We look for the biaxial strain in the (010) plane at which Si7Ge (C2/m) has a strain normal to the plane of -0.83 %, within 0.09 %. The runs use MACE-MPA-0 in MACE. The calculations are restricted to the settings -1.5, -0.75, +0.75 and +1.5 %.

The search begins at -1.5 %, where the value is 0.93 %. With the value too high, the next setting is chosen on the side indicated by physics: a crystal that is stretched in a plane usually gets thinner across it. This gives +0.75 %, with the result -0.44 %. A straight line through the last two runs reaches the target at about +1.39 %. The nearest available setting is +1.5 %, which gives -0.84 %. The tolerance is met, so no further run is needed.